Band gap of InS (P-6m2) as a function of biaxial strain in the (0001) plane

This section determines the biaxial strain in the (0001) plane for which the band gap of InS (P-6m2) is 1.011 eV within 0.040 eV. All runs use PBE in ABINIT 10.8.3. All structures used here had previously been relaxed with PBE+D3(BJ). Runs are available at -1.5, 0, +1.5 and +3 % and at no intermediate or further settings.

Starting at 0 %, the calculated value is 0.754 eV. The value is below the target, and the direction of change is not yet known, so a second run is done at -1.5 %, giving 1.022 eV. This meets the target: at -1.5 %, the value is 1.022 eV. The interpolated setting that gives exactly 1.011 eV is about -1.44 %.